### Matching a wanted formation energy among crystals of four elements

Which of 14 crystals of four elements has a formation energy of −0.6094 eV/atom, within 0.0600 eV/atom? We calculate the formation energy for one candidate at a time, with PBE in the unnamed plane-wave code. The table below gives the mean atomic mass of each candidate, which is known in advance.

| candidate | mean atomic mass (u) |
|---|---|
| CoNiPt2Si4 (Pm) | 78 |
| Sr2NbPbO6 (I4/m) | 57 |
| AlGa2InSe6 (Cm) | 76 |
| AlGa2As2N (Pm) | 55 |
| AlAgSb4O12 (P2/m) | 45 |
| Ca4BiSbO (I4mm) | 72 |
| NaLiAg2O2 (C2/c) | 46 |
| CdSi2SnO7 (C2) | 36 |
| ZrSiGe2O8 (Amm2) | 33 |
| BaSrRu2O6 (Imm2) | 52 |
| HfTiNi2Sn2 (Pmn2_1) | 97 |
| Mg2ZrSnS6 (R3) | 45 |
| CaZr2SnS6 (P4/mmm) | 53 |
| AgAu3As4O12 (C2) | 60 |

A rule of thumb guides the next pick. In earlier results for crystals of four elements, those with a higher mean atomic mass mostly have a higher formation energy.

The search begins with Mg2ZrSnS6. The calculation gives −1.0966 eV/atom. That falls short. Next is AgAu3As4O12, whose mean atomic mass is higher at 60 u. The calculation yields −0.7125 eV/atom. The result is below the target. We turn to a crystal with a higher mean atomic mass: Ca4BiSbO, at 72 u. Its result is −1.5743 eV/atom. The result for Ca4BiSbO moved away from the target, against the rule of thumb. So the mean atomic mass is not all that counts. The search goes on. To bring the value up, we need a higher mean atomic mass. HfTiNi2Sn2 has 97 u and gives −0.5720 eV/atom. That is close enough to −0.6094 eV/atom. The search among the crystals ends here.